A search of crystals of space group I-4 that contain nitrogen for a given minimum direct gap

We seek, among 14 crystals of space group I-4 that contain nitrogen, a crystal whose minimum direct gap is 0.911 eV to within 0.100 eV. Each candidate is calculated in turn using PBEsol in Quantum ESPRESSO 7.5.

For all candidates, the mean atomic mass is available beforehand:

| candidate | mean atomic mass (u) |
|---|---|
| HfSi5N8 | 30.8 |
| Al2GaInN4 | 36.8 |
| HfGe5N8 | 46.7 |
| Y2AlGaN4 | 41.3 |
| BNO4 | 14.8 |
| ScAl2GaN4 | 28.1 |
| Ga2CdGeN4 | 47.6 |
| Si5PbN8 | 32.8 |
| Ge5SnN8 | 42.4 |
| YGaIn2N4 | 55.5 |
| Si5CN8 | 18.9 |
| ZrSi5N8 | 24.6 |
| Zn2GaPN4 | 35.9 |
| Al4As2PN | 37.8 |

The choice is guided by a trend seen in earlier results for crystals of space group I-4 that contain nitrogen: a higher mean atomic mass mostly comes with a smaller minimum direct gap.

We begin with HfSi5N8 and obtain 3.452 eV. The value exceeds the target, so the choice moves to a higher mean atomic mass. Ga2CdGeN4 (47.6 u) gives 0.895 eV. This crystal is the one sought, and the search ends.